At what pressure does the minimum direct gap of Rb2SnCl6 (Fm-3m) reach 3.01 eV, to within 0.01 eV? We answer this with calculations using SCAN in VASP. We are restricted to the settings 0, 0.5, 1, 1.5 and 2 GPa, since runs are possible at these and at no others.

The opening run is made at 1.5 GPa, and it returns 2.88 eV. Too low so far. To learn which way the value moves, we add a run at 0.5 GPa, which yields 2.95 eV. Drawing a straight line through the two most recent results, we expect the target near -0.36 GPa. We therefore run at 0 GPa, the closest setting to hand, and obtain 3.01 eV. This lies within the tolerance, so we are finished after three runs.